Out of 11 crystals of space group Cmmm, the goal is one with a maximum zone-centre phonon frequency without LO shift of 636.09 cm⁻¹, within 20.00 cm⁻¹. Candidates are calculated one after another with PET-OMat-S in UPET. The volume per atom of every candidate is available from previous calculations, listed below.

<table>
<tr><th>candidate</th><th>volume per atom (Å³)</th></tr>
<tr><td>TiCo2Mo</td><td>13.0</td></tr>
<tr><td>AgRe</td><td>16.2</td></tr>
<tr><td>VNCl</td><td>13.8</td></tr>
<tr><td>TiMo</td><td>15.9</td></tr>
<tr><td>ZrCoH2</td><td>8.8</td></tr>
<tr><td>TiNbV2O8</td><td>11.1</td></tr>
<tr><td>Fe7Ni</td><td>11.4</td></tr>
<tr><td>CaLaAl8</td><td>21.3</td></tr>
<tr><td>Ge3SnS4</td><td>21.3</td></tr>
<tr><td>Pb4TeSeS2</td><td>30.0</td></tr>
<tr><td>In2CoAu</td><td>20.4</td></tr>
</table>

Among crystals of space group Cmmm, a larger volume per atom has mostly gone together with a lower maximum zone-centre phonon frequency without LO shift in earlier results, and we can use that to pick candidates.

1. First up is TiCo2Mo, with a maximum zone-centre phonon frequency without LO shift of 283.10 cm⁻¹.
2. Too low. A smaller volume per atom should help, so ZrCoH2 is next, with a volume per atom of 8.8 Å³, and it gives 1379.70 cm⁻¹.
3. Fitting a straight line to the last two results gives a volume per atom of about 11.6 Å³. The remaining candidate closest to that is Fe7Ni (11.4 Å³), and it comes out at 305.26 cm⁻¹.
4. A linear estimate from the last two results suggests a volume per atom of about 10.6 Å³. Among those left, TiNbV2O8 is closest with 11.1 Å³. Its result is 714.47 cm⁻¹.

So the search ends without a hit. Going by the results so far and the rule that guided the search, the crystal we want should have a volume per atom between 11.1 Å³ and 11.4 Å³, but none of the candidates left untried falls in that window. The closest we got was TiNbV2O8's, at 714.47 cm⁻¹, after four runs.